At which thickness of a film with (100) faces does the surface energy of Ti2SiGe (Pmn2_1) come to 1.704 J/m², within 0.006 J/m²? We answer this with calculations using MACE-MPA-0 in MACE. The setup permits runs at 3.7, 5.5, 7.3 and 9.2 Å. No intermediate or further settings enter the calculation.

Starting at 3.7 Å, we find 1.547 J/m².

The value from the first run is too low. That run used an extreme setting, so the search moves to the one side left open and tries 5.5 Å. The result is 1.705 J/m². With this result inside the tolerance around the target of 1.704 J/m², the search concludes after two runs.